**Finding the biaxial strain in the (0001) plane that gives AuSn (NiAs type) the wanted strain normal to the plane**

At which biaxial strain in the (0001) plane does the strain normal to the plane of AuSn (NiAs type) come to 1.9 %, within 0.2 %? Calculations with PBEsol+D3(BJ) in GPAW 26.7.0 answer this. Only the settings -2, -1, +1 and +2 % can be used for the calculations.

We start at +1 %, which gives -0.6 %.

So far the result is too low. It is known that a crystal that is stretched in a plane usually gets thinner across it, and this points to -2 % as the next setting. That run gives 1.8 %. This meets the tolerance, and no further runs are needed.